# Matching a prescribed density within crystals that contain zinc

Calculations with PBE in the unnamed code, carried out for one candidate at a time, are used to find which of 15 crystals that contain zinc has a density of 4.653 g/cm³ within 0.080 g/cm³.

The mean atomic mass of each candidate is already known and is listed below.

| candidate | mean atomic mass (u) |
|---|---|
| Mg2ZnO3 (Immm) | 27.00 |
| ZnCdSnO4 (Pmma) | 51.50 |
| ZnCd8Hg3Se10S2 (P1) | 100.84 |
| LiZnCu2 (P4/mmm) | 49.85 |
| ZnCdSeS (P3m1) | 72.21 |
| Zn2SiGeN4 (Pc) | 35.94 |
| ZnPt3O6 (Cmmm) | 74.66 |
| ZnF2 (fluorite) | 34.46 |
| Mg2Zn3CdO6 (C2) | 37.76 |
| Sc3Zn2GaO8 (R-3m) | 33.10 |
| MnZn5O6 (Cm) | 39.82 |
| Na6ZnAl2 (C2/m) | 28.59 |
| YZn (CsCl type) | 77.14 |
| Zn3Hg2PbSe6 (Cm) | 106.53 |
| Zn2Cd2Te3Se (R3m) | 102.17 |

Among crystals that contain zinc, a higher mean atomic mass has in earlier results mostly gone together with a higher density, and the selection follows this relation. The initial calculation, for ZnPt3O6, yields 10.716 g/cm³. As the result exceeds the target, the next candidate has a lower mean atomic mass. This is Mg2ZnO3, at 27.00 u, which gives 4.574 g/cm³. The result matches the target of 4.653 g/cm³ within the tolerance, so this is the crystal that was looked for.